## A target minimum direct gap among crystals that contain magnesium

This section searches 15 crystals that contain magnesium for a minimum direct gap of 1.617 eV, with a tolerance of 0.080 eV. Each candidate is calculated in turn with LDA using GPAW.

Earlier calculations give the formation energy of each candidate, listed in the following table.

```
candidate	formation energy (eV/atom)
Mg2AlCuTe4 (I-42m)	-0.552
Mg3SeS2 (P3m1)	-1.417
Mg4PbSe5 (Imm2)	-1.018
MgZnSn2O6 (R3)	-2.152
Mg2SiSnAs4 (I-4)	-0.290
MgTiBi2O6 (R3)	-2.398
MgCd2SeS2 (P3m1)	-0.894
MgSi2GeO6 (R3)	-2.615
MgCdSe2 (R-3m)	-0.854
MgCd2Se3 (P3m1)	-0.773
MgTiBi2O6 (R-3)	-2.368
MgCdGe2P4 (I-4)	-0.206
Mg3Zn2Cd3S8 (Pm)	-1.044
Mg3Zn5O8 (Amm2)	-2.152
MgHgS2 (P3m1)	-0.894
```

For crystals that contain magnesium, earlier results indicate that the formation energy and the minimum direct gap mostly move in opposite directions: a higher formation energy tends to accompany a smaller value of minimum direct gap. The choice of candidates follows this.

The first candidate is MgTiBi2O6 (R3), with a minimum direct gap of 2.604 eV.

This result is too high, so the next candidate has a higher formation energy: Mg3SeS2, with -1.417 eV/atom. It gives 2.659 eV.

The value for Mg3SeS2 departs from the expected trend and moves away from the target. This shows that the formation energy is not the sole influence. The search continues. Because the result is too high, Mg2SiSnAs4 is calculated next. Its formation energy of -0.290 eV/atom is higher, and it yields 1.089 eV.

A straight line through the last two results places the target at a formation energy of about -0.669 eV/atom. Of the remaining candidates, MgCd2Se3 comes closest with -0.773 eV/atom, and it gives 0.902 eV.

The calculation for MgCd2Se3 did not bring the result closer to the target, which shows that factors other than the formation energy play a part. The search goes on. Because the result is too low, Mg3Zn2Cd3S8 is calculated next. Its formation energy of -1.044 eV/atom is lower, and it yields 1.821 eV.

The last two results, joined by a straight line, point to a formation energy of about -0.984 eV/atom. Mg4PbSe5, with -1.018 eV/atom, is the closest remaining candidate and gives 1.629 eV.

With this result the search for a crystal matching 1.617 eV is complete.